Screening crystals of the CsCl type for a target elastic constant C12

Among 14 crystals of the CsCl type, the aim is an elastic constant C12 of 156.8 GPa (tolerance 7.0 GPa). Candidates are calculated one by one using SevenNet-l3i5 in SevenNet.

The candidates and their mean nearest-neighbour distance, as obtained in earlier calculations, are:

```
candidate  mean nearest-neighbour distance (Å)
MgPd                                    2.7621
YCu                                     3.0122
NiGe                                    2.5582
ScAg                                    2.9806
ScRu                                    2.7838
MnNi                                    2.5265
AlIr                                    2.6128
TiAg                                    2.8335
NiSi                                    2.4480
NbCu                                    2.7087
SrCd                                    3.5328
NbMo                                    2.8094
NiSn                                    2.7784
SrMg                                    3.6291
```

Earlier results for crystals of the CsCl type show that a larger mean nearest-neighbour distance mostly goes with a lower elastic constant C12, which guides the choice of candidates.

The first candidate is TiAg, with an elastic constant C12 of 115.3 GPa.

Too low: the next candidate needs a smaller mean nearest-neighbour distance. AlIr, at 2.6128 Å, yields 228.9 GPa.

Drawing a straight line through the last two results suggests a mean nearest-neighbour distance near 2.7529 Å. The nearest remaining candidate is MgPd (2.7621 Å), giving 96.8 GPa.

A straight line through the last two results puts the target at a mean nearest-neighbour distance of about 2.6943 Å. Of the remaining candidates, NbCu comes nearest (2.7087 Å) and gives 161.0 GPa.

This crystal meets the target of 156.8 GPa within the tolerance, so the search stops here.